### Tuning the density of WP2 (C2/m) by biaxial strain in the (001) plane

We looked for the biaxial strain in the (001) plane at which the density of WP2 (C2/m) comes to 9.221 g/cm³, allowing a tolerance of 0.009 g/cm³. Each run used PBE in VASP 6.6.1. Bear in mind that we can only look at -1.5, -1, -0.5 and 0 %, since those are the settings for which runs can be done here.

A first calculation at 0 % yields 9.162 g/cm³. The value so far is too low. Since stretching a crystal usually lowers its density, the next setting to try is -1 %, which gives 9.287 g/cm³. From the last two runs, a linear estimate places the target at about -0.47 %. At -0.5 %, the closest available setting, the result is 9.224 g/cm³. That meets the target within the tolerance, which ends the search after three runs.